The aim is to find, among 11 crystals of space group P-6m2 that contain ruthenium, a crystal whose product of resistivity and mean free path is 5.076 ×10⁻¹⁶ Ω m², to within 0.200 ×10⁻¹⁶ Ω m². Candidates are calculated one after the other using r2SCAN in the unnamed plane-wave code. For each candidate, the volume per atom is known from earlier calculations:

```
candidate,volume per atom (Å³)
TaRuGe,15.256
RuMoGe,14.487
IrRu5,13.611
IrRu3,13.667
RhRu3,13.549
VRuGe,13.956
CuRu5,13.315
RhRu5,13.534
PtRu5,13.816
NbRuGe,15.348
VRuN2,9.174
```

Among crystals of space group P-6m2 that contain ruthenium, a larger volume per atom has mostly gone with a larger product of resistivity and mean free path in earlier results. That is a useful guide for picking the next candidate. The first candidate is IrRu3, and its product of resistivity and mean free path comes out as 5.313 ×10⁻¹⁶ Ω m². That is too high, so the next candidate has a smaller volume per atom: RhRu5, with 13.534 Å³. It gives 5.014 ×10⁻¹⁶ Ω m². That is close enough to 5.076 ×10⁻¹⁶ Ω m², which makes this the crystal the search was after.